# Search among crystals of space group Cm for a target band gap

Objective: a band gap of 3.6 eV ± 0.2 eV among 15 crystals of space group Cm. Method: HSE06 in VASP 6.6.1, one candidate per run. Structures used here come from an earlier relaxation with PBE. The known mean atomic mass of each candidate is listed below.

<table>
<tr><th>candidate</th><th>mean atomic mass (u)</th></tr>
<tr><td>Ga4In4As3P5</td><td>69.9</td></tr>
<tr><td>YAl3N4</td><td>28.2</td></tr>
<tr><td>Ge5Te4S</td><td>90.6</td></tr>
<tr><td>Zn2TeSe</td><td>84.3</td></tr>
<tr><td>MnH4BrClO2</td><td>22.9</td></tr>
<tr><td>GeSnSb2Te3Se2</td><td>108.4</td></tr>
<tr><td>AlGa5AsN5</td><td>43.4</td></tr>
<tr><td>KScCd2F8</td><td>38.4</td></tr>
<tr><td>Li3PSeS3</td><td>28.4</td></tr>
<tr><td>LuScTa2Se8</td><td>101.1</td></tr>
<tr><td>Al4Ga3InAs2P6</td><td>48.0</td></tr>
<tr><td>KNaPt4Se3S3</td><td>98.0</td></tr>
<tr><td>TaNbP2</td><td>84.0</td></tr>
<tr><td>CuAg2TeS3I</td><td>78.7</td></tr>
<tr><td>MgZnCd4O6</td><td>52.9</td></tr>
</table>

For crystals of space group Cm, earlier results link a higher mean atomic mass to a mostly smaller band gap. The next candidate is chosen on that basis.

Run 1: Ga4In4As3P5, 1.1 eV. Too low. Moving to a lower mean atomic mass, YAl3N4 (28.2 u) is calculated and yields 3.6 eV. That matches the target of 3.6 eV, so this crystal is the one sought. The search is complete after two runs.